We now ask at which biaxial strain in the (100) plane the volume per atom of Ga5In2As7 (Cm) reaches 23.9 Å³, to within 0.1 Å³, and we answer this with calculations using r2SCAN in VASP 6.6.1. The calculations, however, can be carried out only at -2.4, -1.2, 0, +1.2 and +2.4 %, so any answer has to come from among these settings.

We begin at 0 %, where the calculation yields 24.3 Å³.

So far the result is too high. Physics tells us that stretching a crystal usually gives it more volume, and following that hint we move to -1.2 %, where the value comes out at 23.9 Å³. The run at -1.2 % gives 23.9 Å³, which meets the target, so we stop here after two runs.